# Results of the mean nearest-neighbour distance search over crystals of four elements

The question was which of 13 crystals of four elements has a mean nearest-neighbour distance of 2.79 Å, within 0.04 Å. I calculated the mean nearest-neighbour distance one candidate at a time with revTPSS in VASP 6.6.1. For guidance I had the mean atomic mass of all candidates already, as in this table.

| candidate | structure | mean atomic mass (u) |
|---|---|---|
| TiRuCN | R3m | 44 |
| Sc3In4BN8 | P3m1 | 45 |
| KLaSn2O6 | P4/mmm | 51 |
| K2NbBiO6 | Fm-3m | 48 |
| Zr2HfTiSe8 | R3m | 87 |
| HfSiSn2O8 | Cmmm | 48 |
| CdCuSnO3 | Pmm2 | 57 |
| AlGaSbN | P-6m2 | 58 |
| Mg2TiSnO6 | P4/mmm | 31 |
| Sc4AlGaN6 | Cmmm | 30 |
| SnPbTeS | P4/mmm | 121 |
| Rb2K2Br2O | I4/mmm | 61 |
| ZrHfSi2O8 | I-4 | 38 |

Earlier results for crystals of four elements show that those with a higher mean atomic mass mostly have a larger mean nearest-neighbour distance as well, so I used that to guide the choice.

Sc4AlGaN6 came first and gave 2.14 Å. Since the result was too low, I moved to a crystal with a higher mean atomic mass, AlGaSbN (58 u), and got 2.36 Å. Going by a straight line through the last two results, a mean atomic mass of about 113 u should hit the target. That made SnPbTeS, with 121 u, the next choice, and it gave 3.07 Å. Drawing a straight line through the last two points suggests a mean atomic mass of roughly 96 u. The closest remaining candidate is Zr2HfTiSe8, at 87 u, which gave 2.64 Å. The search has come to an end without a match. Going by the results so far and the rule that guided the search, the crystal we want should have a mean atomic mass between 87 u and 121 u, but none of the untried candidates falls in that range. The closest I got was Zr2HfTiSe8, at 2.64 Å.